At which share of Si replaced by C does the longitudinal speed of sound of Si (P6_3/mmc) reach 8.708 km/s, within 0.200 km/s? We answer this with a series of PBEsol calculations in VASP. Because the runs could be performed only at 0, 25, 50, 75 and 100 %, the search for the wanted value is restricted to these settings.

A first calculation at 50 % gives 12.068 km/s.

The value is too high. Because one run cannot indicate the direction, a second one at 100 % is needed, and it gives 18.122 km/s.

The straight line through the two latest points crosses the target at about 22 %, and the nearest available setting, 25 %, yields 9.193 km/s.

The direction was right, the distance not yet sufficient, so the next run at 0 % gives 8.664 km/s.

This lies within the tolerance, so the search ends here.